At what biaxial strain in the (10-10) plane is the minimum direct gap of SrBi2O6 (P-31m) equal to 1.82 eV, within 0.01 eV? r2SCAN calculations in the unnamed plane-wave code give the answer. The available settings are 0, +1.5, +3 and +4.5 %, and no others can be run.

First run: 0 %, result 2.01 eV.

Starting at the extreme setting left a value that is too high. Every remaining setting lies on one side. The next run uses +3 % and gives 1.91 eV.

The last two results, joined by a straight line, hit the target at about +5.7 %. A run at +4.5 %, the nearest setting, gives 1.83 eV.

This meets the target of 1.82 eV: +4.5 % gives 1.83 eV.

Below are the runs in sequence, as described above.

```
strain (%)  minimum direct gap (eV)
0                              2.01
3                              1.91
4.5                            1.83
```